Selection of a crystal with a given density from crystals that contain carbon

Using UPET and PET-OMat-S, the density is calculated for candidates from a set of 12 crystals that contain carbon, one at a time, until a value within 0.300 g/cm³ of 6.087 g/cm³ is found. For guidance, the previously known mean atomic mass of each candidate is listed.

| candidate | mean atomic mass (u) |
|---|---|
| TaNb2CN2 (P3m1) | 67.8 |
| ZrC (P6_3mc) | 51.6 |
| PrRu3C2 (P6/mmm) | 78.0 |
| Ta4MoC5 (R-3m) | 88.0 |
| Si3Ge2Sn2C3 (R3m) | 50.3 |
| Ti2CN (C2/m) | 30.4 |
| TaNb2C3 (C2/c) | 67.1 |
| SiC (Pmma) | 20.0 |
| Nb5CN4 (R-3m) | 53.3 |
| MgC6 (P6/mmm) | 13.8 |
| Ta2NbMoC4 (R3m) | 74.8 |
| RbTi2PC (P4mm) | 44.8 |

Earlier results for crystals that contain carbon show that those with a higher mean atomic mass mostly have a higher density. This guides the choice of candidates.

The first candidate is TaNb2CN2. Its density is 9.997 g/cm³. The value is too high. RbTi2PC, with its lower mean atomic mass of 44.8 u, is calculated next and yields 3.142 g/cm³. From a linear estimate, the target corresponds to a mean atomic mass near 54.7 u. Nb5CN4, with 53.3 u, is the nearest remaining choice and gives 7.920 g/cm³. A straight line through the last two results puts the target at a mean atomic mass of about 50.0 u. Of the remaining candidates, Si3Ge2Sn2C3 (50.3 u) comes nearest. It gives 4.891 g/cm³. Since the value falls short of the target, the search moves to a higher mean atomic mass. ZrC, at 51.6 u, gives 5.570 g/cm³. Outcome: no match. Expected range of mean atomic mass, derived from the results so far and the search rule: 51.6 u to 53.3 u. Untried candidates within this range: none. Closest computed value: 5.570 g/cm³, for ZrC. Runs performed: five runs.